The aim is to find the biaxial strain in the (0001) plane at which the volume per atom of ZnS (P6_3mc) comes to 19.299 Å³, within 0.030 Å³. Calculations with MACE-MPA-0+D3(BJ) in MACE are used for this. Only the settings -0.8, 0, +0.8 and +1.6 % are available for runs.

A first run is made at 0 %. It gives 19.505 Å³. It is known that stretching a crystal usually gives it more volume. With the current value too high, this points to -0.8 % as the next setting, which gives 19.295 Å³. The result lies within the tolerance of the target value, so the search is complete after two runs. By interpolation between the runs, the exact value of 19.299 Å³ corresponds to about -0.785 %.